### Target net spin moment per atom of LiMnAsO4 (Pnma): search over the share of Mn replaced by Fe

We search for the share of Mn replaced by Fe that gives LiMnAsO4 (Pnma) a net spin moment per atom of 0.71 μB within 0.01 μB. The net spin moment per atom is calculated with r2SCAN in the unnamed plane-wave code. Only the settings 0, 25, 50, 75 and 100 % are available for calculation.

At 50 %, the first run yields 0.64 μB.

The result is below the target. A second run at 0 % is needed to find the direction. It gives 0.71 μB.

This run at 0 % gives 0.71 μB, which meets the target of 0.71 μB. The search took two runs.